In this exercise, the density of 9 crystals of the Cu3Au type is calculated one candidate at a time, using LDA in VASP 6.6.1, until one comes within 0.40 g/cm³ of 10.94 g/cm³.

The mean atomic mass needs no calculation, as it is known for all candidates. It is shown in the table below.

| candidate | mean atomic mass (u) |
|---|---|
| Ca3Y | 52.3 |
| ZrRh3 | 100.0 |
| TaOs3 | 187.9 |
| HfRh3 | 121.8 |
| Al3Cu | 36.1 |
| GdIn3 | 125.4 |
| Lu3Cd | 159.3 |
| La3Ag | 131.2 |
| TiRh3 | 89.1 |

In earlier results for crystals of the Cu3Au type, crystals with a higher mean atomic mass have usually had a higher density. The search makes use of this trend. We start with ZrRh3. Its density is calculated to be 11.37 g/cm³. To bring the value down, we pick a crystal with a lower mean atomic mass: TiRh3, at 89.1 u. This gives 11.02 g/cm³. That is within the tolerance, so the search ends here after two runs.